This section describes a search for the biaxial strain in the (111) plane at which the calculated in-plane stress of AlN (zinc blende) equals -10.0 GPa within 1.0 GPa. All runs used MACE-MPA-0+D3(BJ) as implemented in MACE. Runs are available at -2, -1, +1 and +2 % and at no other settings.

We began at +1 %, which yields 4.8 GPa. The current value is too high. As more stretching needs more tensile stress, the appropriate next setting is -1 %, and this yields -5.1 GPa.

A straight line through the last two runs reaches the target at about -2.0 %. The nearest available setting is -2 %, which gives -10.6 GPa. This meets the target within the tolerance, and the search is therefore complete.